To find the pressure that gives Y8Te3SO8 (P4/mmm) a minimum direct gap of 1.714 eV (within 0.010 eV), I ran CP2K with PBE at several settings. The structures were relaxed with PBEsol before these calculations. Keep in mind that the settings are limited to 0, 2, 4 and 8 GPa.

The first run, at 0 GPa, gave 1.626 eV. My first run was at an end of the range. The value came out too low. That leaves settings on one side only, so I moved to 2 GPa. It gives 1.661 eV. Drawing a straight line through the last two points gives about 5.0 GPa. The closest I could run was 4 GPa, which gave 1.691 eV. Still short of the target, though the direction was right. I tried 8 GPa next. The result was 1.744 eV. 4 GPa and 8 GPa are neighbours among the settings. The target of 1.714 eV lies between their results, but neither is within the tolerance. The closest is 4 GPa, with 1.691 eV. A straight line between the two reaches the target at about 5.7 GPa.

This table sums up the runs above, in order.

```
pressure (GPa)  minimum direct gap (eV)
0                                 1.626
2                                 1.661
4                                 1.691
8                                 1.744
```